The question here is at which share of Co replaced by Pd the density of Co4Ag5Sn3 (P3m1) reaches 9.513 g/cm³, within 0.030 g/cm³. Calculations with MACE-MPA-0 in MACE answer it. Since the calculations can only be done at 0, 25, 50, 75 and 100 %, the question really comes down to which of these settings gets closest.

Starting at 75 %, the value is 9.939 g/cm³.

That is too high, and one run alone does not tell which way to go, so the second run is at 100 %. It gives 10.150 g/cm³.

Drawing a straight line through the last two results puts the target at roughly 25 %. The closest setting I could use is 25 %, and it gives 9.617 g/cm³.

The last two points, joined by a straight line, hit the target at about 10 %. The nearest setting to that is 0 %, which comes out at 9.515 g/cm³.

That is within the tolerance, so the search stops here.

If it helps, this table lists each run from the first to the last.

```
share replaced (%),density (g/cm³)
75,9.939
100,10.150
25,9.617
0,9.515
```